I looked for the strain along [001] under uniaxial stress at which SnPb4Te4Se (Imm2) has a mean nearest-neighbour distance of 3.124 Å, allowing 0.003 Å either way, and used PBE in VASP for every run. Runs can be done at -1.2, 0, +1.2 and +2.4 % and at no other setting.

The search began at 0 %, with a result of 3.167 Å. The value is too high, and one run alone does not show the direction. A second run at +2.4 % gave 3.123 Å. Since this lies within the tolerance, no further runs were needed. The search took two runs in total.